Searching over pressure for a target mean nearest-neighbour distance in Ru (hcp)

Using PET-OMat-S in UPET 0.3.1, I searched for the pressure that brings the mean nearest-neighbour distance of Ru (hcp) to 2.637 Å, within 0.002 Å. The settings are limited to 0, 4, 8 and 16 GPa, so any run has to use one of them.

The search began at 0 GPa, with a result of 2.659 Å. The current value is too high. Pressure usually brings the atoms closer together, so I chose 4 GPa as the next setting. It gave 2.647 Å. Drawing a straight line through the last two results, I expected the target near 7.3 GPa. The closest setting I could use was 8 GPa, which gave 2.637 Å. Since this lies within the tolerance, no further runs were needed. The search took three runs in total.